What strain along [001] under uniaxial stress puts the transverse strain of Ba3ZrHf2O9 (P4/mmm) at 0.603 %? Within 0.060 % is good enough. We try settings one by one with PET-MAD-S 1.6+D3(BJ) in UPET 0.3.1. Runs are possible at -3, -1.5, +1.5 and +3 %. That's the full list.

Let's begin at +1.5 %. We get −0.269 %. Right now we are too low. Here is the physics: a crystal that is stretched in one direction usually shrinks across it. That points to −1.5 %. The result is 0.285 %.

Draw a straight line through the last two runs. It hits the target at about −3.2 %. The nearest setting we can use is −3 %. There we get 0.589 %. That is within the tolerance. We stop here.